Calculations with GPAW 26.7.0 at the r2SCAN level are employed to determine the share of Ge replaced by Si at which the lattice parameter a of Ge3Sn (P3m1) equals 4.169 Å within 0.006 Å. Calculations are available only at 0, 16.7, 66.7, 83.3 and 100 %, so the answer has to be drawn from these settings.

The search begins at 16.7 %, where the result is 4.141 Å. This value is too low, and since a single run cannot show which direction to take, a second run is made at 83.3 %, giving 4.060 Å. Since the last step led away from the target, the calculation is placed on the other side at 0 % and returns 4.167 Å. This lies within the tolerance, and the search ended there.